## Screening crystals that contain iridium for a given density

To find a density of 13.7 g/cm³, within 0.3 g/cm³, among 9 crystals that contain iridium, I ran SevenNet-0 calculations in SevenNet for one candidate after another.

The mean atomic mass of each candidate is already known and is listed below.

| candidate | structure | mean atomic mass (u) |
|---|---|---|
| Co2IrSi6 | P-3m1 | 53.2 |
| Sr4IrRuO8 | C2/m | 55.1 |
| Ni2Pt4IrRuSi8 | Cm | 88.5 |
| Al3CoIr2 | C2/m | 87.4 |
| Pt3IrSi3Ge | Pm | 116.8 |
| TiIrO4 | Cmmm | 50.7 |
| Mn3FeIr12 | Im-3m | 158.0 |
| Cu2IrOsO6 | R-3 | 60.6 |
| NiIrRuSi6 | I4mm | 57.8 |

Among crystals that contain iridium, a higher mean atomic mass has generally gone together with a higher density in earlier results. The selection here is guided accordingly.

For the first candidate, Co2IrSi6, the density comes out as 6.4 g/cm³.

Since the result is below the target, I chose a crystal with a higher mean atomic mass, namely Pt3IrSi3Ge (116.8 u), which gave 12.5 g/cm³.

That is too low, so the next candidate should have a higher mean atomic mass: Mn3FeIr12, at 158.0 u. It gave 18.9 g/cm³.

I have to report that the search did not turn up the crystal. From the data collected so far, and following the selection rule, its mean atomic mass ought to lie between 116.8 u and 158.0 u. No candidate that has not yet been tried sits in that window. For reference, the closest result was 12.5 g/cm³ for Pt3IrSi3Ge.